Target: a maximum zone-centre phonon frequency without LO shift of 225.25 cm⁻¹ ± 9.00 cm⁻¹. Candidates: 14 crystals of four elements. Method: Stillinger-Weber, LAMMPS, one candidate per run. The mean atomic mass of each candidate is already known and is listed below.

```
candidate     structure  mean atomic mass (u)
Zn4Cd3Se3S4         R3m                 68.85
Zn3HgSeS3            Pm                 71.49
Zn3Cd2Te2Se3        R3m                 91.31
Cd6TeSe2S3         P3m1                 88.02
ZnCd5SeS5          P31m                 72.23
Cd3TeSeS             Cm                 95.98
CdHg4Te4Se          I-4                150.41
Zn5HgTe3S3         P3m1                 83.87
Zn3Hg2Se3S2         R3m                 89.84
Cd6TeSe3S2           P2                 91.92
CdHg3Te3Se         Pmm2                146.99
Cd6TeSe4S          P3m1                 95.83
Hg5TeSe2S2         Imm2                135.26
Zn2Hg3Se2S3          Cm                 98.67
```

For crystals of four elements, previous results show that the maximum zone-centre phonon frequency without LO shift is mostly lower where the mean atomic mass is higher. The next candidate is chosen with this in mind.

1. The search starts with ZnCd5SeS5, which gives 417.77 cm⁻¹.
2. Above target. Next: Hg5TeSe2S2, higher mean atomic mass (135.26 u). Result: 339.18 cm⁻¹.
3. Too high. Moving to a higher mean atomic mass, the search takes CdHg4Te4Se, whose mean atomic mass is 150.41 u, and obtains 199.81 cm⁻¹.
4. The last two results, taken on a straight line, point to a mean atomic mass of about 147.64 u. The next candidate is therefore CdHg3Te3Se (146.99 u), giving 228.44 cm⁻¹.

That identifies the crystal in question, and the search stops here.